# Screening crystals that contain sulfur for a given band gap

A band gap of 3.277 eV, within 0.090 eV, is sought among 12 crystals that contain sulfur. Candidates are calculated one after another with PBE0@PBE in GPAW 26.7.0. Before the calculations, all structures were relaxed with PBEsol.

The mean atomic mass of each candidate is already known. It is listed below.

```
candidate    structure  mean atomic mass (u)
Li4SO            P-43m                    13
Cd3Te2S          I-4m2                   104
MgHgS2           P-4m2                    72
Mg2Zn4Te3S3       P3m1                    66
Zn3SeS2           P3m1                    57
MgCd2S3           P3m1                    58
LiGaS2            P3m1                    35
Zn2CdS3           P3m1                    57
Au3PS3             R3c                   103
Be4Te3S          P-43m                    56
BeS           wurtzite                    21
ZnCd5S6             R3                    68
```

Among crystals that contain sulfur, a higher mean atomic mass mostly goes with a smaller band gap, according to earlier results. The search made use of this.

The first candidate is MgHgS2. Its band gap is 2.814 eV.

This is too low. A crystal with a lower mean atomic mass is next. This is MgCd2S3, with a mean atomic mass of 58 u. It gives 3.283 eV.

This crystal is the one sought. The search needed two runs in total.